# Finding which of the crystals that contain tin reach a wanted effective electron mass

The aim is to find which of 11 crystals that contain tin has an effective electron mass of 0.33 mₑ, within 0.01 mₑ. The effective electron mass is calculated for one candidate at a time, with PBE+D3 in CP2K 2026.2. The geometries used here come from an earlier relaxation with PBE. The table below lists the minimum direct gap for each candidate. The values come from earlier calculations.

| candidate | minimum direct gap (eV) |
|---|---|
| CdSnO3 (R32) | 0.56 |
| Ge2SnN4 (P2_1/m) | 0.98 |
| MgAl4SnO8 (F-43m) | 2.02 |
| SiGe3Sn2N8 (C2) | 1.27 |
| Sn4SeS7 (R3m) | 0.97 |
| ZnHgSnTe3 (P3m1) | 0.42 |
| SrCaSn2O6 (I-42m) | 1.72 |
| SiSnC2 (P3m1) | 2.15 |
| SnO2 (P6_222) | 1.87 |
| Zn2GeSnN4 (Pc) | 0.83 |
| ZnSnO3 (R32) | 1.15 |

Earlier results for crystals that contain tin point to a relation between minimum direct gap and effective electron mass. A larger minimum direct gap mostly comes with a larger effective electron mass. The search is guided by this relation.

The first candidate, ZnSnO3, gives 0.17 mₑ.

Being below the target, this calls for a candidate with a larger minimum direct gap. SiGe3Sn2N8, at 1.27 eV, gives 0.18 mₑ.

Since the result is too low, SrCaSn2O6 is chosen next for its larger minimum direct gap of 1.72 eV. It yields 0.28 mₑ.

A straight line through the last two points indicates a minimum direct gap of about 1.94 eV, and SnO2, whose minimum direct gap of 1.87 eV is the nearest among the rest, returns 0.35 mₑ.

The search ended after four runs without a match. The results so far and the rule that guided the search place the wanted crystal at a minimum direct gap between 1.72 eV and 1.87 eV. None of the untried candidates has a minimum direct gap in that interval. The closest result was that of SnO2, at 0.35 mₑ.